Among 12 crystals that contain hafnium, which one reaches a mean nearest-neighbour distance of 2.6974 Å, to within 0.0300 Å? Candidates are calculated one by one with optB88-vdW in SIESTA. The mean atomic mass of each candidate is already known and is listed below.

```
candidate   structure  mean atomic mass (u)
HfC              P3m1                    95
HfTiCr2N4        P2/m                    48
Ba3Hf2TiO9      P-3m1                    64
KLaHfTiO6          Pm                    50
HfO2         I4_1/amd                    70
HfPtS4           P2/m                    84
Hf2Te2SeS        P3m1                   121
ZrHfTi2O8         P-1                    41
HfO2           Pca2_1                    70
HfGeO4           P2/c                    53
Hf3SnSe8        P-3m1                   107
Zr4HfN5          R-3m                    61
```

Earlier results for crystals that contain hafnium show that those with a higher mean atomic mass mostly have a larger mean nearest-neighbour distance. This guides the choice of the next candidate.

1. The first candidate is HfO2 (Pca2_1), and its mean nearest-neighbour distance comes out as 2.0676 Å.
2. The value falls short, so I move to Hf2Te2SeS, where the mean atomic mass is higher (121 u). It gives 2.7108 Å.

So this is the crystal that fits the target of 2.6974 Å. The search ends after two runs.